The question for H3C4S2NO (P-1) is at which pressure its density reaches 1.91 g/cm³, within 0.01 g/cm³. I am answering it with SevenNet-l3i5+D3(BJ) calculations in SevenNet 0.13.0. I have set up calculations at 0, 0.5, 1 and 1.5 GPa only. Settings between these values are not possible.

At 0.5 GPa I get 1.84 g/cm³. The value so far was too low. Since pressure raises the density, I moved to 1.5 GPa, on the side this points to, and obtained 1.97 g/cm³. On a linear estimate through the last two runs, the target lies at about 1.04 GPa. I used 1 GPa, the nearest available, and obtained 1.91 g/cm³. This result lies within the tolerance, and I ended the search at this point.

The table below lists all the runs I have described so far, in the order I made them.

```
pressure (GPa)  density (g/cm³)
0.5                        1.84
1.5                        1.97
1                          1.91
```